At which share of Ag replaced by In does the lattice parameter c of TiAg (P4/nmm) come to 8.192 Å, to within 0.020 Å? We answer this question with PET-MAD-S 1.6 calculations in UPET 0.3.1. The admissible settings for a run are 0, 6.25, 12.5 and 25 %. No other values can be treated.

The calculation at 12.5 %, our starting point, gives 8.148 Å. This value is too low. One run alone cannot show which way to go, so we next calculate at 0 %, with the result 8.003 Å.

The result moved away from the target. A run on the opposite side, at 25 %, yields 8.242 Å. We conclude that the target of 8.192 Å cannot be met with the available settings. It falls between the results for 12.5 % and 25 %, neighbours in the list, and both miss the tolerance. The closest result, 8.148 Å, belongs to 12.5 %. A linear fit between the two points reaches the target at about 18.4 %.

The table that follows records each of the preceding runs, listed in the order in which they were carried out.

| share replaced (%) | c (Å) |
|---|---|
| 12.5 | 8.148 |
| 0 | 8.003 |
| 25 | 8.242 |